The aim is to find, among 11 crystals of space group P6_3/mmc, a crystal whose density is 6.804 g/cm³ within 0.200 g/cm³. Each candidate is calculated in turn with rVV10 in the unnamed plane-wave code. For all candidates, the mean atomic mass is known in advance, as listed below.

| candidate | mean atomic mass (u) |
|---|---|
| TaS2 | 81.69 |
| B3PN2 | 15.24 |
| B3SbN2 | 30.37 |
| ZrTe2 | 115.47 |
| BAs | 42.87 |
| BN | 12.41 |
| Mn3Sn | 70.88 |
| ReTe2 | 147.14 |
| TaSe2 | 112.96 |
| B3AsN2 | 22.56 |
| NbTe2 | 116.04 |

We rely on a trend found in earlier results for crystals of space group P6_3/mmc. A higher mean atomic mass there mostly comes with a higher density. This trend informs which candidate to try.

Candidate 1 is B3PN2. Its density is 2.171 g/cm³.

Too low a result calls for a higher mean atomic mass. The candidate TaSe2, at 112.96 u, gives 8.135 g/cm³.

Drawing a straight line through the last two results gives a mean atomic mass near 91.15 u. TaS2, with a mean atomic mass of 81.69 u, is the nearest candidate left and yields 6.731 g/cm³.

The crystal therefore meets the target. No further candidates were examined.